Goal: a minimum direct gap of 1.23 eV (tolerance 0.08 eV) among 12 crystals of four elements. Method: PBE in PySCF 2.15.1, one candidate per run. Structural relaxation was done separately, with PBEsol, before these runs. The candidates and their known mean atomic mass are as follows.

| candidate | mean atomic mass (u) |
|---|---|
| AlInAsP (Pmm2) | 61.92 |
| Ge2Bi2Te4Se (Cm) | 128.07 |
| Al2GaIn3N6 (P31m) | 46.02 |
| Ba2ZrTiO6 (Amm2) | 50.97 |
| KYSn2O6 (P4/mmm) | 46.14 |
| LuScAl2O6 (Fm-3m) | 36.99 |
| Cs2GePbBr6 (Fm-3m) | 102.51 |
| KAgH2O2 (Pm) | 30.16 |
| AlGa3In2P6 (P3m1) | 54.30 |
| LuAl2BiO6 (Fm-3m) | 53.39 |
| Ca2ZrTiO6 (Amm2) | 31.52 |
| RbTiCuN2 (P-4m2) | 44.98 |

For crystals of four elements, earlier results show that a higher mean atomic mass mostly goes with a smaller minimum direct gap, and I choose the next candidate on that basis.

I began with Ca2ZrTiO6, whose minimum direct gap I calculated as 2.82 eV.

The result is above the target. Next came Cs2GePbBr6, with a higher mean atomic mass of 102.51 u, which gave 0.87 eV.

Since the value falls short of the target, I took AlGa3In2P6, whose mean atomic mass is lower at 54.30 u. The result was 0.73 eV.

The result for AlGa3In2P6 moved away from the target, against the rule of thumb, so mean atomic mass alone does not settle the matter. I continued the search. To bring the value up, I picked LuScAl2O6, with a lower mean atomic mass (36.99 u), and got 1.77 eV.

By a linear estimate from the last two results, the target corresponds to a mean atomic mass near 45.98 u. The closest candidate left is Al2GaIn3N6, at 46.02 u. It gave 0.82 eV.

The two latest results, joined by a straight line, point to a mean atomic mass of roughly 42.12 u. I chose RbTiCuN2, whose mean atomic mass of 44.98 u is closest, and got 1.25 eV.

This is the crystal the search was meant to find, and no further candidates need checking.